We search 13 crystals of space group Pm-3m for a volume per atom of 34.8 Å³ within 0.9 Å³. The volume per atom of each candidate is calculated separately with SevenNet-0 in SevenNet. For all candidates, the mean atomic mass is known in advance, as listed below.

| candidate | mean atomic mass (u) |
|---|---|
| CaZn3F8 | 32.4 |
| Y3InN4 | 54.7 |
| SnPb3S4 | 108.6 |
| Ca3MgSe4 | 57.6 |
| Li3IrN | 45.4 |
| Ba3SnO | 109.3 |
| Mn3AlC | 40.8 |
| Ag4Br3Cl | 88.3 |
| Ca3PbF8 | 40.0 |
| Sc3AlC | 34.8 |
| Zr3VC4 | 46.6 |
| Eu3InO | 117.3 |
| Bi | 209.0 |

The choice of candidates is guided by earlier results for crystals of space group Pm-3m. In these, the volume per atom is mostly larger when the mean atomic mass is higher.

Starting with CaZn3F8, the result is 11.6 Å³.

Since the value is too low, Bi is taken next for its higher mean atomic mass of 209.0 u. The result is 35.3 Å³.

The crystal therefore meets the target. No further candidates were examined.